**Setting the lattice parameter c of MgSn5O6 (P4mm) through adjustment of the pressure**

The question addressed here is which pressure gives MgSn5O6 (P4mm) a lattice parameter c of 14.592 Å, to within 0.100 Å. Runs are carried out with PET-MAD-S 1.6+D3(BJ) in UPET 0.3.1. Runs may be carried out at 0, 2, 4, 6 and 8 GPa, and at no other settings.

At 6 GPa, the starting point, the result is 12.775 Å.
The value so far is too low. Since pressure usually shortens the lattice parameters, the next setting lies on the side this indicates, and 4 GPa gives 13.142 Å.
Continuing in the same direction, since the last step did not go far enough, a run at 2 GPa gives 13.740 Å.
On a linear estimate from the two most recent runs, the target lies near -0.8 GPa. A run at 0 GPa, the nearest available setting, gives 14.574 Å.
This falls within tolerance, so the search is complete after four runs.